Here is the search for a mean nearest-neighbour distance of 2.665 Å, within 0.010 Å, among 12 crystals of three elements. The mean nearest-neighbour distance was calculated for one candidate at a time, with Stillinger-Weber in LAMMPS 22 Jul 2025.

For guidance, the table below gives the known mean atomic mass of each candidate.

\begin{tabular}{lr}
\hline
candidate & mean atomic mass (u) \\
\hline
Cd4SeS3 (P3m1) & 78.10 \\
Zn8SeS7 (Pm) & 51.65 \\
Zn8Se5S3 (R3m) & 63.38 \\
Zn3HgSe4 (R3m) & 89.08 \\
Zn4Te3Se (P3m1) & 90.41 \\
Hg5Se2S3 (R3m) & 125.71 \\
Hg3Te2Se (C222\_1) & 155.99 \\
ZnCd2Se3 (I2\_12\_12\_1) & 87.85 \\
ZnCd3Te4 (Pm) & 114.13 \\
Cd3Se2S (Cc) & 87.87 \\
Zn2SeS (Pm) & 60.45 \\
Cd5Te4Se (I-4) & 115.14 \\
\hline
\end{tabular}

Earlier results for crystals of three elements show that those with a higher mean atomic mass mostly have a larger mean nearest-neighbour distance, and I used that to guide the choice.

The first candidate was Cd3Se2S, with a mean nearest-neighbour distance of 2.562 Å. Being below the target, this pointed towards a higher mean atomic mass, so I took ZnCd3Te4 next, with a mean atomic mass of 114.13 u, and got 2.725 Å. With the result too high, I turned to Zn4Te3Se, which has a lower mean atomic mass (90.41 u), and obtained 2.568 Å. I've come to the end of the search without finding a match. Going by the results so far and the rule we've been searching by, the crystal we want should have a mean atomic mass between 90.41 u and 114.13 u, but none of the candidates I haven't yet tried falls in that range. Over three runs in all, the nearest I got was ZnCd3Te4, at 2.725 Å.